The aim is to find the biaxial strain in the (0001) plane at which the density of CrMoC2 (R-3m) reaches 7.71 g/cm³, to within 0.01 g/cm³. This is answered with MACE-MPA-0 calculations in MACE 0.3.16. Calculations can be run only at the following settings: -2, -1, 0, +1 and +2 %.

The search begins at 0 %, where the value is 7.64 g/cm³.
It is known that stretching a crystal usually lowers its density. With the present value too low, the search therefore moves to -1 %, which returns 7.71 g/cm³.
With this the target of 7.71 g/cm³ is met to within tolerance, and no further runs are needed.